Which of 10 crystals that contain tin reaches a band gap of 0.970 eV, within 0.100 eV? Candidates are calculated one after another with r2SCAN+D3(BJ)-ATM in the unnamed code. The mean nearest-neighbour distance of each candidate is known from earlier calculations and is listed below.

| candidate | structure | mean nearest-neighbour distance (Å) |
|---|---|---|
| WSnS4 | P-6m2 | 2.4962 |
| Sn2CO6 | C222 | 1.6210 |
| HfNb2SnS8 | P3m1 | 2.5141 |
| SnS2 | P4_2/nmc | 2.4151 |
| HfSnO4 | Pmma | 1.9709 |
| GeSn2Se3S3 | P31m | 2.5218 |
| TiSn2Se3S3 | P3m1 | 2.5724 |
| SnO2 | P4_2/mnm | 2.0545 |
| SiSn | Pmm2 | 2.5536 |
| ZnSn3O4 | Pmm2 | 2.0968 |

For crystals that contain tin, earlier results link a larger mean nearest-neighbour distance to a smaller band gap in most cases. This trend guides which candidate comes next. The first candidate is Sn2CO6, with a band gap of 2.394 eV. SnO2 follows, chosen for its larger mean nearest-neighbour distance of 2.0545 Å. Result: 1.824 eV. The value is too high. SnS2, whose mean nearest-neighbour distance is larger at 2.4151 Å, gives 1.409 eV. To bring the value down, GeSn2Se3S3 (mean nearest-neighbour distance 2.5218 Å, so larger) is tried: 0.934 eV. The target is met within the tolerance, and this crystal ends the search.